### Selecting from germanium-doped crystals that contain silicon by change in volume per atom

The task is to find, among 9 germanium-doped crystals that contain silicon, a crystal whose change in volume per atom is 1.0 %, with a tolerance of 0.1 %. Each candidate is calculated in turn using r2SCAN in VASP.

Each candidate's distance to the site's neighbours, known from earlier work of this kind, is given in the table that follows.

```
candidate,crystal structure,defect,mean distance to neighbours (Å)
NiSi,Pmmn,"Ge-doped, cell of 32 atoms",2.407
LaCu2Si2,I4/mmm,"Ge-doped, cell of 25 atoms",2.502
LaIrSi3,I4mm,"Ge-doped, cell of 25 atoms",2.638
SiN2,Pa-3,"Ge-doped, cell of 24 atoms",1.970
CoNiSi4,R-3m,"Ge-doped, cell of 24 atoms",2.544
Si3N4,I-43d,"Ge-doped, cell of 28 atoms",1.841
SiS2,P2_1/c,"Ge-doped, cell of 36 atoms",2.230
ZrCuSiAs,P4/nmm,"Ge-doped, cell of 32 atoms",2.622
Zr3Si3N8,R3,"Ge-doped, cell of 28 atoms",2.379
```

For germanium-doped crystals that contain silicon, previous results indicate that the change in volume per atom is mostly smaller where the distance to the site's neighbours is larger. The search makes use of this when choosing the next crystal.

The first candidate is Ge-doped ZrCuSiAs, whose change in volume per atom comes out as −0.3 %. As the result lies below the target, the next choice is Ge-doped NiSi, with a smaller distance to the site's neighbours of 2.407 Å. It gives 1.0 %. This crystal meets the requirement, and the search is complete.